Among 12 crystals that contain indium, we look for a band gap of 1.1 eV within 0.1 eV. Candidates are run one after another with optB88-vdW in SIESTA 5.4.2. The structures had been relaxed beforehand with PBEsol. Known values of mean atomic mass for all candidates:

```
candidate        structure  mean atomic mass (u)
Ga2InAs3              P3m1                  79.8
GaInAs2             Pmc2_1                  83.6
AlIn3N4                R3m                  53.4
InN            zinc blende                  64.4
Al3GaIn2N6              Cm                  38.7
Al6InSb5As2           Imm2                  74.0
AlGaIn2Sb2As2           Pm                  90.0
AlInS3                C2/m                  47.6
AlIn4N5               R-3m                  55.6
AlGaIn2O6            P-6m2                  42.2
Ga2InP3               Imm2                  57.9
Al3Ga2InN6            P3m1                  34.9
```

Guiding the search is a trend seen earlier in crystals that contain indium, whose members with a higher mean atomic mass mostly show a smaller band gap.

1. We start with Ga2InAs3, which gives 0.0 eV.
2. Below target, so we choose a lower mean atomic mass. AlIn3N4 (53.4 u) gives 0.3 eV.
3. With the result too low, we turn to Al3Ga2InN6, which has a lower mean atomic mass (34.9 u). Result: 1.2 eV.

With this result, the crystal that was looked for is found after three runs.